We look for a crystal among 14 crystals of four elements with a formation energy of -3.10 eV/atom. A deviation of up to 0.10 eV/atom is accepted. Each candidate is calculated separately with Quantum ESPRESSO 7.5 at the PBEsol level. The mean atomic mass is already known for every candidate. It is listed below.

```
candidate	mean atomic mass (u)
AlCdSbS (R3m)	73.3
Mn2Co2Ni3Pd (Pmm2)	63.8
KYTi2O6 (Amm2)	32.0
Rb2TaNbO6 (P4/mmm)	54.1
AlInCu2S4 (I-4)	49.6
Li4InAu2Sn (R3m)	81.9
LiInAgPd (F-43m)	84.0
SrMoSnO6 (P312)	44.3
TiIrRu2Si4 (Pm)	69.3
Ba3HfTi2O9 (Cm)	55.3
Ba2SrTi3O9 (Cmmm)	43.3
ZrTaSi2Ge2 (C2)	78.9
ScZn2Al3O8 (Cm)	27.5
MgZnGe2O6 (C2/c)	33.1
```

The choice is guided by earlier results for crystals of four elements. They show that a higher mean atomic mass mostly comes with a higher formation energy. We start with TiIrRu2Si4. The result is -0.56 eV/atom. Since the value is too high, we look for a lower mean atomic mass. KYTi2O6 has 32.0 u. It gives -3.11 eV/atom. KYTi2O6 meets the target with -3.11 eV/atom. The search took two runs.